Aim: find which of 11 crystals of space group I-4m2 has a mean nearest-neighbour distance of 3.0144 Å, within 0.0400 Å. The mean nearest-neighbour distance is calculated with r2SCAN in VASP 6.6.1, one candidate at a time.

For every candidate, the mean atomic mass is known in advance. It is listed below.

```
candidate    mean atomic mass (u)
Ga2InP3                        58
Al3Ga2In2P7                    48
TlAgTe2                       142
TaAlO4                         45
NbWO4                          57
TiTa2NbN4                      70
SnPb                          163
GaSi                           49
SiGeO4                         27
CsLiAu2Cl6                     75
Al2InN3                        35
```

Guide for the search: in earlier results for crystals of space group I-4m2, the mean nearest-neighbour distance is mostly larger where the mean atomic mass is higher.

Start with NbWO4. The run gives 1.9932 Å.

Too low. So the next candidate has a higher mean atomic mass. This is SnPb, at 163 u. Result: 3.1547 Å.

A straight line through the last two results puts the target at a mean atomic mass of about 150 u. Of the candidates left, TlAgTe2 comes nearest with 142 u, and it gives 2.9903 Å.

This crystal is the one sought. The search ends.